Among 15 crystals that contain antimony, which reaches a minimum direct gap of 0.63 eV to within 0.10 eV? SIESTA 5.4.2 calculations with vdW-DF-C09, one candidate at a time, will tell. Earlier calculations give the following volumes per atom for the candidates.

| candidate | structure | volume per atom (Å³) |
|---|---|---|
| Li2TaSbO6 | R-3 | 10.668 |
| Al6SbAsP4 | C222 | 22.624 |
| CdSb2 | Pna2_1 | 35.058 |
| AlSb | wurtzite | 29.665 |
| Ge2Sb2Te4S | R3m | 29.022 |
| Ca3SbAs | Pm-3m | 31.711 |
| Ba2BiSbO6 | R-3 | 15.900 |
| Al2SbP | P3m1 | 25.033 |
| Bi2Sb2Te3Se3 | Cm | 30.538 |
| Li2TaSbO6 | R3 | 10.603 |
| ScGe2SbSe5 | P3m1 | 24.078 |
| TaSbO5 | Pm | 14.082 |
| Ba2LaSbO6 | R-3 | 16.151 |
| SbSeS | C2/m | 24.521 |
| Ba3SbAs | Pm-3m | 44.988 |

Earlier results for crystals that contain antimony show that those with a larger volume per atom mostly have a smaller minimum direct gap. This guides the choice of candidates.

First run: Ge2Sb2Te4S, giving 0.52 eV.

Below the target. Next is Al2SbP, whose volume per atom is smaller at 25.033 Å³, with a result of 0.32 eV.

The result for Al2SbP moved away from the target, against the rule of thumb, so the volume per atom is not all that matters. Since that is too low, Al6SbAsP4, with a smaller volume per atom of 22.624 Å³, is next. Result: 1.13 eV.

The linear estimate is a volume per atom of about 24.111 Å³. Of the remaining candidates, ScGe2SbSe5 comes closest with 24.078 Å³, and it gives 0.70 eV.

This crystal matches the target value 0.63 eV, so the search stops after four runs.